Biaxial strain in the (0001) plane and the minimum direct gap of GaAlAs2 (P3m1)

Calculations with revPBE+SOC in GPAW are used to find the biaxial strain in the (0001) plane at which GaAlAs2 (P3m1) attains a minimum direct gap of 0.76 eV, to within 0.03 eV. Before these calculations, the structures had been relaxed using r2SCAN. Calculations are available only at the settings 0, +1.2, +2.4 and +3.6 %.

At 0 %, the initial run gives 0.99 eV. The value from the first run, made at the end of the available range, is too high. The search accordingly moves to the settings that remain on one side, beginning with +1.2 %, which gives 0.84 eV. By a linear estimate through the last two points, the target lies at about +1.8 %. The next run therefore uses +2.4 % and gives 0.67 eV. Between the neighbouring settings +1.2 % and +2.4 % the result passes the target of 0.76 eV, yet neither value is within the tolerance. The best available approximation is +1.2 %, which gives 0.84 eV. Linear interpolation places the target at roughly +1.8 %.